**Searching crystals that contain selenium for a chosen effective hole mass**

There are 11 crystals that contain selenium to choose from, and the one wanted has an effective hole mass of 1.568 mₑ, to within 0.060 mₑ. Its effective hole mass is found by calculations with PBE in VASP 6.6.1, done for one candidate after another. Earlier calculations give the minimum direct gap for every candidate, as shown in the following table.

```json
[
  {"candidate": "Na2CdSe2O6", "structure": "R-3m", "minimum direct gap (eV)": 3.766},
  {"candidate": "ZrHfGe2Se8", "structure": "P2", "minimum direct gap (eV)": 0.625},
  {"candidate": "K5NaSe3", "structure": "P-62m", "minimum direct gap (eV)": 1.176},
  {"candidate": "Na2Bi2SeS3", "structure": "Imm2", "minimum direct gap (eV)": 0.941},
  {"candidate": "Zn2Pb2Se3S", "structure": "Pm", "minimum direct gap (eV)": 0.598},
  {"candidate": "Pb2TeSe", "structure": "P3m1", "minimum direct gap (eV)": 1.131},
  {"candidate": "AlAuSe2", "structure": "P6_3/mmc", "minimum direct gap (eV)": 1.113},
  {"candidate": "Ba4Se3S", "structure": "Pm-3m", "minimum direct gap (eV)": 2.064},
  {"candidate": "BeCd2Te2Se", "structure": "P3m1", "minimum direct gap (eV)": 0.515},
  {"candidate": "Zn4Te2SeS", "structure": "Pm", "minimum direct gap (eV)": 0.365},
  {"candidate": "Zr3HfSe8", "structure": "I-42m", "minimum direct gap (eV)": 0.734}
]
```

For crystals that contain selenium, previous calculations suggest that a larger minimum direct gap usually goes together with a larger effective hole mass. The search made use of this trend. The search starts with BeCd2Te2Se, which gives 0.219 mₑ. This is too low, so the next candidate has a larger minimum direct gap: K5NaSe3, with 1.176 eV. It gives 1.580 mₑ. This matches the target of 1.568 mₑ within the tolerance, so the search among the crystals ends here.